## The effective electron mass of single layers and the search for a match

Among 8 single layers, we look for one with an effective electron mass of 0.27 mₑ, within 0.01 mₑ. The effective electron mass is calculated for one candidate at a time with TPSS in VASP 6.6.1. The atomic positions and cell shapes come from an earlier relaxation with r2SCAN, a different method from the one used for the values themselves. The starting point is the band gap of each candidate, which earlier calculations have already supplied:

```
candidate      band gap (eV)
AlGaIn2SeS3             2.16
BiSbTe3                 0.83
AlGa3In4Se2S6           2.10
Al3GaIn4Se2S6           2.23
Al2In2SeS3              2.30
BiSbS3                  0.93
Ga2In2SeS3              2.02
BiSbSe3                 0.70
```

Among single layers, a larger band gap has mostly gone together with a larger effective electron mass in earlier results, and the search makes use of this. The calculation for Al3GaIn4Se2S6, the first candidate, gives 0.33 mₑ. This is too high, so the next candidate should have a smaller band gap: Ga2In2SeS3, with 2.02 eV. It gives 0.22 mₑ. Following a straight line through the latest pair of results gives a band gap of about 2.12 eV. At 2.10 eV, AlGa3In4Se2S6 is the closest candidate left, and it gives 0.24 mₑ. The last result lies below the target, which calls for a larger band gap. The candidate AlGaIn2SeS3, at 2.16 eV, yields 0.27 mₑ. This is close enough to the target of 0.27 mₑ, so this crystal is the one the search was looking for, found after four runs.